### Searching among crystals that contain gallium for a chosen band gap

This study searches among 11 crystals that contain gallium for one with a band gap of 2.7 eV, to within 0.1 eV, calculating candidates one by one with rev-vdW-DF2 in VASP 6.6.1. The geometries of the crystals come from an earlier relaxation with PBEsol.

The mean atomic mass is already known for each candidate and is listed in the following table.

\begin{tabular}{lrr}
\hline
candidate & structure & mean atomic mass (u) \\
\hline
GaInGeTe4 & I-4m2 & 110 \\
AlGaSeS2 & Cm & 48 \\
Ga2CS & R3m & 46 \\
LuGaO3 & C2/m & 59 \\
GaInC3N6 & R3c & 28 \\
GaAlN2 & P3m1 & 31 \\
MgGa2TeSe3 & P1 & 75 \\
GaSb & P4/mmm & 96 \\
Lu2AlGaO6 & R3 & 54 \\
Ga2GeTe4 & I-4m2 & 103 \\
ScGa2InO6 & R3 & 40 \\
\hline
\end{tabular}

Among crystals that contain gallium, a higher mean atomic mass has mostly gone together with a smaller band gap in earlier results, and the search uses this as a guide. Starting with GaSb, we obtain 0.0 eV. Since the last result is too low, ScGa2InO6 is chosen next for its lower mean atomic mass of 40 u. The calculation gives 2.9 eV. Joining the last two results with a straight line points to a mean atomic mass of about 44 u. Among those still untried, Ga2CS (46 u) is nearest, and its result is 0.9 eV. No untried candidate has a mean atomic mass between 40 u and 46 u, which is the range that the results and the search rule point to. The nearest value found was 2.9 eV, for ScGa2InO6. For this reason the search is closed without a match.